Biaxial strain in the (110) plane required for a given volume per atom of Ga3SbP2 (I-4m2)

The question is which biaxial strain in the (110) plane brings the volume per atom of Ga3SbP2 (I-4m2) to 21.886 Å³, within 0.060 Å³. It is answered by PBEsol calculations carried out with VASP 6.6.1. Runs are available at -4.5, -3, -1.5 and 0 % and at no intermediate or further settings.

The first run, at 0 %, gives 22.660 Å³. So far the result is too high. From physics, stretching a crystal usually gives it more volume. Accordingly, -3 % was run next, and it gave 21.884 Å³. The target is reached at -3 %, where the value is 21.884 Å³.